**A screen of films that contain mercury for a chosen electron affinity**

This search looks among 9 films that contain mercury for one whose electron affinity equals 3.739 eV, within 0.030 eV. Candidates are calculated one after the other with LAK in VASP. The crystal structures used here were relaxed beforehand with PBEsol. For each candidate, the band gap is already known from previous calculations and is listed below.

| candidate | crystal structure | film | band gap (eV) |
|---|---|---|---|
| HgSe(110) | – | 9 Å, Se at the surface | 0.9 |
| CdHgS2(11-20) | R3m | 8.3 Å | 1.6 |
| Hg2TeSe(110) | – | 9 Å, Te at the surface | 0.8 |
| ZnHg4Se5(11-20) | R3m | 6.4 Å | 1.2 |
| CdHgTeSe(11-20) | – | 9 Å, Se at the surface | 1.1 |
| CdHgTeS(11-20) | – | 9 Å, S at the surface | 0.9 |
| HgCdTe2(11-20) | R3m | 4.6 Å | 1.8 |
| Hg2SeS(11-20) | P3m1 | 8.5 Å | 1.2 |
| Cd2Hg3Te4Se(100) | Imm2 | 9.1 Å | 1.2 |

In earlier results for films that contain mercury, the electron affinity mostly falls as the band gap rises, so that a larger band gap goes with a smaller electron affinity. The candidates are chosen accordingly.

The search begins with HgSe(110), which gives 4.615 eV. Since the value is too high, a candidate with a larger band gap is chosen next. This is HgCdTe2(11-20), whose band gap is 1.8 eV, and its result is 3.414 eV. By a straight line through the two latest results, the target lies near a band gap of 1.6 eV. So next is CdHgS2(11-20), at 1.6 eV: 4.458 eV. The search over three runs did not find the crystal it was looking for. Based on the guiding rule and the values obtained, its band gap should lie between 1.6 eV and 1.8 eV. No untried candidate falls in this window. The value closest to the aim was 3.414 eV, for HgCdTe2(11-20).